**Finding the biaxial strain in the (0001) plane that gives Al2SbAs (R3m) a set in-plane stress**

The biaxial strain in the (0001) plane is sought at which the in-plane stress of Al2SbAs (R3m) comes to 1.70 GPa (tolerance 0.20 GPa). Method: PBE in VASP. Only the settings -1.5, -0.75, +0.75 and +1.5 % are available for runs.

First, at -0.75 %, the result is -0.97 GPa. Because more stretching needs more tensile stress, a value that is too low calls for +0.75 %. Result: 0.88 GPa. A linear estimate puts the target at about +1.41 %, so +1.5 % is next and gives 1.74 GPa. The target of 1.70 GPa is met within the tolerance, and the search stops here.